The goal is to find the thickness of a film with (110) faces at which the band gap for AlAs (zinc blende) comes to 1.15 eV, within 0.03 eV. I ran SCAN calculations in GPAW at several settings. The crystal structures were relaxed beforehand with a different method, PBE. The calculations can only be done at 6.1, 10.1, 14.2 and 18.2 Å. Any answer has to come from that set.

The first setting tried is 10.1 Å, which gives 1.08 eV. That's too low, and from one run there's no telling which way to go, so the second run is at 14.2 Å. It gives 1.15 eV. That's within the tolerance, so the search is done.